**Which of the crystals of space group P4/mmm reaches a target density**

The target is a density of 9.52 g/cm³, with a tolerance of 0.20 g/cm³. We compute candidates from 10 crystals of space group P4/mmm one after the other, using r2SCAN in the unnamed code. The mean atomic mass is already known for every candidate. The table lists it:

```
candidate,mean atomic mass (u)
TiTaNb2C4,57.83
TiWGe4,87.04
MgZrAl2O6,26.55
Nb5Co4W,88.41
NaLaZr2O6,44.03
HfTa3O8,70.78
Zr3GeO8,39.52
ZrHfO4,55.62
Ru2WMo,120.48
HfZn2Ge,95.47
```

Earlier results indicate that, among crystals of space group P4/mmm, the density is mostly higher when the mean atomic mass is higher. We let this guide the search. Candidate one is Nb5Co4W, which yields 10.05 g/cm³. Since the result is too high, we go to a lower mean atomic mass: TiWGe4, at 87.04 u, gives 9.38 g/cm³. This crystal matches the target of 9.52 g/cm³, and the search stops after two runs.